### Finding the strain along [010] under uniaxial stress that gives Ta6Mo (C2/m) a chosen density

At which strain along [010] under uniaxial stress does the density of Ta6Mo (C2/m) reach 16.208 g/cm³, within 0.009 g/cm³? Calculations with PBEsol in the unnamed code answer this. Calculations are available only at the following settings: 0, +1, +2 and +3 %.

Our starting point is +3 %, which gives 16.078 g/cm³. The value so far is too low. Since stretching a crystal usually lowers its density, the next setting should lie on the side this indicates, so we try +2 %. It gives 16.129 g/cm³.

A straight line through the last two runs reaches the target at about +0.5 %. The nearest available setting is 0 %, which gives 16.225 g/cm³. One of the runs at 0 % and +2 % is above the target and the other below, so +1 %, between them, comes next. It gives 16.180 g/cm³. Since 0 % and +1 % are adjacent settings and their results bracket 16.208 g/cm³ without either being close enough, no setting satisfies the target. The best we can do is 0 %, which gives 16.225 g/cm³. A straight line through the two results crosses the target near +0.4 %.